Sought: a crystal, out of 13 crystals that contain arsenic, whose Debye temperature is within 10.0 K of 374.4 K. Method: PET-OMAD-S. Program: UPET. One candidate per run.

The mean atomic mass of each candidate is already known:

| candidate | structure | mean atomic mass (u) |
|---|---|---|
| B5As2PN2 | R3m | 26.29 |
| NbAs | NiAs type | 83.91 |
| Al3In2As5 | R3m | 68.52 |
| Ga6SbAs2P3 | C2 | 65.24 |
| Ta5Sb3As | Cm | 149.44 |
| GaIn3SbAs2P | Pm | 89.60 |
| Al2GaAs2P | I-4m2 | 50.75 |
| AlIn3As4 | P-4m2 | 83.89 |
| TaWMoAs3 | P3m1 | 114.25 |
| Ga7As5P2 | R3m | 66.04 |
| In4SbAs2P | R3m | 95.23 |
| RbZn4As3 | P4/mmm | 71.47 |
| Al3AsN2 | I-4m2 | 30.65 |

Trend for crystals that contain arsenic from earlier results: higher mean atomic mass, mostly lower Debye temperature. The search follows this trend.

B5As2PN2 is taken first. Result: 688.8 K. The value is above the target. The next candidate, TaWMoAs3, has a higher mean atomic mass (114.25 u) and gives 380.3 K. The target of 374.4 K is met by TaWMoAs3, at 380.3 K. Total: two runs.